## Tuning the volume per atom of Ti3TaAl8 (Cm) by share of Ti replaced by Nb

For Ti3TaAl8 (Cm), we look for the share of Ti replaced by Nb that gives a volume per atom of 15.858 Å³ within 0.010 Å³, using PET-OMAD-S calculations in UPET. The setup permits runs at 0, 33.3, 66.7 and 100 %. No intermediate or further settings enter the calculation.

We begin with a run at 33.3 %. It gives 15.696 Å³. We are below the target and do not yet know the direction, so we probe 66.7 %. The result is 15.777 Å³. Since the last step helps but does not reach the target, we move on to 100 % and find 15.857 Å³. The value falls within the tolerance. We stop the search.